Setting the minimum direct gap of NaNO3 (R-3c) by variation of pressure

The question is at which pressure the minimum direct gap of NaNO3 (R-3c) reaches 4.003 eV, within 0.005 eV. Calculations with r2SCAN in GPAW are used to answer it. It should be recorded that runs were possible at 0, 2.5, 5 and 7.5 GPa and at no other settings.

A first calculation was made at 0 GPa. It gave 3.923 eV. Because the first run was made at the extreme setting and its result was too low, the search can proceed in one direction only. The run at 2.5 GPa followed and gave 3.969 eV. A linear estimate from the last two results places the target near 4.3 GPa. The run at 5 GPa, the closest setting available, gave 4.001 eV. This result falls within the accepted tolerance around the target of 4.003 eV. No further setting was tested.